Which share of Ge replaced by Pb gives GeTe (R3m) a volume per atom of 30.55 Å³, within 0.40 Å³? This is found by calculation, with HSE06 in VASP. The choice is restricted to 0, 25, 50, 75 and 100 %.

First run at 0 %: the result is 27.49 Å³. The first run used the setting at one end of the range, and its value was too low. Only settings on one side remain, so 25 % is next. It gives 30.44 Å³. That meets the target of 30.55 Å³ within the tolerance, so no further runs are needed.